The density of NbCrN (P4/nmm) should come to 7.92 g/cm³, within 0.01 g/cm³. I search over the biaxial strain in the (001) plane, with PET-MAD-S 1.6 in UPET. Only -1.5, -1, -0.5 and 0 % can be computed, so I stay with those.

I start at 0 %. It gives 7.87 g/cm³.

Current result: too low. Because stretching a crystal usually lowers its density, the next setting is -1 %. It gives 7.99 g/cm³.

From a straight line through the last two runs: about -0.42 %. Next run at -0.5 %, the closest I can use. Result: 7.93 g/cm³.

That is within the tolerance, so I stop here.